**The pressure that gives CoNi2Si6 (Immm) a chosen lattice parameter c**

The question here is at which pressure the lattice parameter c of CoNi2Si6 (Immm) reaches 11.4864 Å, within 0.0090 Å. It is answered with MACE-MPA-0 calculations in MACE. Calculations for this entry are available only at 0, 2.5, 5 and 10 GPa.

A first calculation at 2.5 GPa returns 11.4380 Å. The value so far is too low, and since pressure usually shortens the lattice parameters, the next setting to try is 0 GPa, which gives 11.4875 Å. The value is close enough to the target of 11.4864 Å, which ends the search after two runs.